# Strain along [11-20] under uniaxial stress needed for a chosen uniaxial stress in NaLi2H3 (P-3m1)

Question: at which strain along [11-20] under uniaxial stress does the uniaxial stress of NaLi2H3 (P-3m1) reach 1.239 GPa, within 0.100 GPa? We answer this with PBE calculations in CP2K. Runs are only possible at -2, -1, +1 and +2 %.

The search begins at +1 %, with a result of 0.637 GPa. So far the result is too low. From physics, more stretching needs more tensile stress. The next setting is chosen on the side this points to. +2 % gives 1.226 GPa. That is close enough to 1.239 GPa. We stop after two runs.